Searching crystals with the cubic perovskite structure for a chosen density

This page tracks a search among 11 crystals with the cubic perovskite structure. The goal is a density of 8.63 g/cm³, give or take 0.20 g/cm³. Candidates are calculated one by one with PBE+U in VASP. The mean atomic mass is already known for every candidate. It is listed below.

| candidate | mean atomic mass (u) |
|---|---|
| ZrSnO3 | 51.59 |
| CsCaF3 | 46.00 |
| TiSnO3 | 42.91 |
| HfSnO3 | 69.04 |
| RbNiF3 | 40.23 |
| PbTiO3 | 60.61 |
| BaTaO3 | 73.26 |
| KNiF3 | 30.96 |
| BaTiO3 | 46.64 |
| BaMoO3 | 56.26 |
| KZnF3 | 32.29 |

In earlier results for crystals with the cubic perovskite structure, candidates whose mean atomic mass is higher mostly have a density that is higher. We rely on this when choosing.

The first candidate is KNiF3. Its density comes out as 3.86 g/cm³. This is too low. So we pick a crystal with a higher mean atomic mass: HfSnO3, at 69.04 u. It gives 8.09 g/cm³. The result is below the target. The next candidate should have a higher mean atomic mass. We take BaTaO3, whose mean atomic mass is 73.26 u, and get 8.70 g/cm³. This is the crystal the search was after. It took three runs to find it.